### Shear strain between [11-20] and [0001] and the mean nearest-neighbour distance of Ti3SiC2 (P6_3/mmc)

Calculations with PBEsol in the unnamed code were used to find at which shear strain between [11-20] and [0001] the mean nearest-neighbour distance of Ti3SiC2 (P6_3/mmc) came to 2.185 Å, within 0.001 Å. The settings open to the runs were limited to 0, +0.75, +1.5 and +2.25 %.

The starting point was 0 %, where the value came out as 2.190 Å.

The value from the first run, made at the edge of the available settings, was too high. This left settings on one side only. +0.75 % came next and gave 2.186 Å.

Since this lay within the tolerance, the search was complete.